Our task is to find, among 8 crystals of space group P2/m, a crystal with a bulk modulus of 284.22 GPa, within 8.00 GPa. Each candidate gets its own PET-OMAD-S calculation in UPET 0.3.1.

Here is the mean nearest-neighbour distance for each candidate, taken from earlier calculations.

```
candidate   mean nearest-neighbour distance (Å)
Ti3Ta2NbC6                               2.1610
Ti7MoN8                                  2.0921
Li2YSbTe4                                2.9958
Sc4Ga3InN8                               2.1257
TaMo5                                    2.7056
TiNbMo2                                  2.7058
PtSnTe4                                  2.7867
TaNbSb4                                  2.8387
```

For crystals of space group P2/m, earlier results tell us something useful: when the mean nearest-neighbour distance is larger, the bulk modulus is mostly lower. So we let the mean nearest-neighbour distance steer the search.

We try Sc4Ga3InN8 first and find 159.72 GPa.

That is too low, so we pick a crystal with a smaller mean nearest-neighbour distance: Ti7MoN8, at 2.0921 Å, which gives 282.81 GPa.

So this is the crystal we are looking for, and we stop after two runs.